To find the biaxial strain in the (110) plane for which the volume per atom of Cs2Sn2Br3Cl3 (P4mm) is 34.71 Å³ (within 0.05 Å³), I ran a series of PET-OMAD-S+D3(BJ) calculations in UPET. Only -0.8, 0, +0.8 and +1.6 % can be used as settings.

At 0 %, the first calculation yields 34.42 Å³. At this point the result was too low. It is known that stretching a crystal usually gives it more volume, so the next run used +1.6 % and gave 35.03 Å³. Drawing a straight line through the two most recent results puts the target at roughly +0.76 %. The nearest setting I can use is +0.8 %. It gives 34.72 Å³. This is within the tolerance of the target, so I stopped the search here.

For reference, all of these runs are collected in the following table in the order I made them.

\begin{tabular}{lr}
\hline
strain (\%) & volume per atom (Å³) \\
\hline
0 & 34.42 \\
1.6 & 35.03 \\
0.8 & 34.72 \\
\hline
\end{tabular}